**Finding the strain along [100] under uniaxial stress that gives B3AsP2 (I-4m2) a set maximum zone-centre phonon frequency without LO shift**

At which strain along [100] under uniaxial stress does the maximum zone-centre phonon frequency without LO shift of B3AsP2 (I-4m2) come to 785.83 cm⁻¹? We accept results within 0.60 cm⁻¹. The calculations use PBEsol in VASP 6.6.1. Only the following settings are possible for the runs: -1, -0.5, 0, +0.5 and +1 %.

We start at 0 %. The result is 782.69 cm⁻¹. That is too low. To find out which way to go, we make a second run at +0.5 %. The result is 779.60 cm⁻¹. From the last two runs, a straight line puts the target near -0.51 %. We use -0.5 %, which is nearest. This gives 785.48 cm⁻¹. This is within the tolerance, and the search is finished.